## Dependence of the band gap of ZnGeN2 (P2_1/c) on biaxial strain in the (001) plane

The aim is to find the biaxial strain in the (001) plane at which the band gap of ZnGeN2 (P2_1/c) reaches 1.47 eV, within 0.01 eV. This is determined with PBEsol calculations in Quantum ESPRESSO. Runs are available at -1.5, -0.75, 0, +0.75 and +1.5 % and at no intermediate or further settings.

A first run at 0 % results in 1.56 eV. The result is too high. A second run at +1.5 % is needed to see the direction of the change and gives 1.47 eV. Since this is close enough to 1.47 eV, the search is complete.